## Tuning the volume per atom of Mg2ZnCdO4 (R3m) by pressure

This section determines, by calculation with PET-OMat-S in UPET 0.3.1, the pressure that gives Mg2ZnCdO4 (R3m) a volume per atom of 10.46 Å³ to within 0.02 Å³. At settings other than 0, 1.5, 3 and 4.5 GPa, no runs could be done.

At 0 GPa, the first calculation yields 10.76 Å³. The current result is too high, and pressure lowers the volume per atom. This fixes the side on which the next setting is chosen. At 1.5 GPa the calculation gives 10.65 Å³. A straight line through the last two runs reaches the target at about 4.1 GPa. The nearest available setting is 4.5 GPa, which gives 10.45 Å³. The result therefore agrees with the target of 10.46 Å³ within the tolerance, and no further run is needed.